**Matching a prescribed mean nearest-neighbour distance within a set of crystals of space group Immm**

Using VASP with PBEsol, I determine which of 9 crystals of space group Immm has a mean nearest-neighbour distance of 2.074 Å, to within 0.010 Å, by calculating one candidate after another. Known beforehand is the mean atomic mass of each candidate, as listed here:

| candidate | mean atomic mass (u) |
|---|---|
| Si3GeO8 | 23.74 |
| YAl2N3 | 30.82 |
| ZrSn3O8 | 47.95 |
| GePb3O8 | 68.52 |
| Zr2HfTi2N5 | 52.67 |
| NiRu2Si6 | 47.70 |
| Sc3Al2N5 | 25.89 |
| CoPd2Si6 | 48.92 |
| ZnPb2TeSe2 | 127.55 |

For crystals of space group Immm, earlier results show the mean atomic mass and the mean nearest-neighbour distance mostly rising together: a higher mean atomic mass, a larger mean nearest-neighbour distance. I choose the candidates with this in mind.

I begin with ZnPb2TeSe2 and obtain a mean nearest-neighbour distance of 2.868 Å. Since the result exceeds the target, I choose NiRu2Si6, with a lower mean atomic mass of 47.70 u. It yields 2.328 Å. The last value is too high. I continue with Si3GeO8, whose mean atomic mass of 23.74 u is lower, and get 1.781 Å. A straight line through the last two results puts the target at a mean atomic mass of about 36.57 u. Among the remaining candidates, YAl2N3 comes nearest (30.82 u). It gives 2.067 Å. With this crystal the target is met, and I end the search after four runs.